Which of 11 crystals that contain silver has a band gap of 1.1 eV, within 0.1 eV? This is found by calculations with r2SCAN in VASP 6.6.1, one candidate at a time. For each candidate, volume per atom has already been calculated. The results are given in the table.

| candidate | volume per atom (Å³) |
|---|---|
| AlAgTe2 (P-4m2) | 30.7 |
| CaAg2SiS4 (I222) | 21.2 |
| Ag3Mo5 (C2/m) | 16.2 |
| AlAgTe2 (I-42d) | 30.7 |
| Ga4InAg3S8 (P4/m) | 21.1 |
| RbAgCl2 (P-3m1) | 27.4 |
| CuAgP2Se2 (Pmc2_1) | 21.0 |
| CsAgMoS4 (F-43m) | 43.8 |
| AgAu3Bi4O8 (Imm2) | 18.0 |
| Sc2CuAgS4 (I-4) | 22.4 |
| AgSe (zinc blende) | 25.7 |

The choice is guided by earlier results for crystals that contain silver. In these, a larger volume per atom mostly went with a larger band gap.

The first candidate is CuAgP2Se2. Its band gap comes out as 0.0 eV. The value is too low. The next candidate, AlAgTe2 (P-4m2), has a larger volume per atom (30.7 Å³). For it, 1.1 eV is obtained. This is the crystal that was looked for, and the search ends.